# Search over pressure for a target band gap in Ba2TaBiS6 (Fm-3m)

Goal: find the pressure at which the band gap of Ba2TaBiS6 (Fm-3m) reaches 0.977 eV, within 0.010 eV. Calculations with PBE in GPAW are used to answer this. The geometries used here come from an earlier relaxation with PBEsol. Runs can be done at 0, 2, 4 and 8 GPa only.

Run 1, at 2 GPa, comes out at 1.015 eV.

The value lies above the target. Since one run cannot tell which direction helps, a second is made at 4 GPa, with 0.971 eV.

That is within tolerance, so the search stops here.

By interpolation, the setting for exactly 0.977 eV is about 3.73 GPa.